**Picking a crystal from crystals that contain nitrogen by its band gap**

Which of 11 crystals that contain nitrogen has a band gap of 1.61 eV, within 0.10 eV? To find out, the band gap is calculated with MS2 in GPAW, one candidate at a time. Before these calculations, the crystal structures had been relaxed with a different method, r2SCAN.

Each candidate comes with a known mean atomic mass, collected in the table below.

| candidate | mean atomic mass (u) |
|---|---|
| ZrHf2MoN4 (P4mm) | 75.02 |
| ZnGa3N4 (P-43m) | 41.32 |
| Hf3Mo3C2N4 (P3m1) | 75.28 |
| LiCSN (R3m) | 16.25 |
| ScAl2InN4 (P4mm) | 33.72 |
| NaTaN2 (R-3m) | 57.99 |
| NaGeNO (R3m) | 31.41 |
| Sc3AlIn2N6 (Cm) | 39.63 |
| RbNbN2 (R-3m) | 51.60 |
| Al5GaN6 (P4/mmm) | 24.06 |
| InN (wurtzite) | 64.41 |

Earlier results for crystals that contain nitrogen offer a useful guide: among them, a higher mean atomic mass mostly goes with a smaller band gap. That pattern shapes the choice of which candidate to try. The calculation begins with LiCSN and returns 4.87 eV. Being too high, the result points towards a higher mean atomic mass, so NaTaN2 is tried next. Its mean atomic mass is 57.99 u, and it yields 1.47 eV. On a linear estimate from the last two results, the target lies at a mean atomic mass near 56.27 u. RbNbN2, with 51.60 u, is the closest of the remaining crystals and gives 1.05 eV. RbNbN2 breaks the rule of thumb by moving away from the target, so more than the mean atomic mass must be at work. The search continues nonetheless. Since the value is below the target, the search moves to a crystal with a lower mean atomic mass, namely Sc3AlIn2N6 (39.63 u), which gives 1.67 eV. That is within the tolerance, so this crystal is the one the search was looking for, found after four runs.